# Finding the strain along [0001] under uniaxial stress that gives SiGe3 (P-6m2) a wanted maximum zone-centre phonon frequency without LO shift

We want the maximum zone-centre phonon frequency without LO shift of SiGe3 (P-6m2) to be 406 cm⁻¹, within 1 cm⁻¹, and vary the strain along [0001] under uniaxial stress to get there. The calculations use LDA in VASP. The available settings are -3, -1.5, 0, +1.5 and +3 %. Runs at other values are not possible.

Starting at +1.5 %, the value comes out as 392 cm⁻¹. Too low. One run alone does not tell which way to move, so a second run follows at −1.5 %, giving 406 cm⁻¹. That is within tolerance: −1.5 % gives 406 cm⁻¹, after two runs in all.